Search over pressure for Ta3As5 (Pmmm). Goal: volume per atom 15.8 Å³ ± 0.1 Å³. Each run uses PET-MAD-S 1.6 in UPET 0.3.1. Runs are available only at 0, 4, 8 and 12 GPa.

First run, at 0 GPa: 17.1 Å³.

Pressure lowers the volume per atom. With the value too high, the next run uses 8 GPa and gives 16.2 Å³.

By a linear estimate the target lies at about 11.6 GPa. The next run is at the nearest available setting, 12 GPa: 15.8 Å³.

The target is 15.8 Å³, and this result is within tolerance. The search ends after three runs.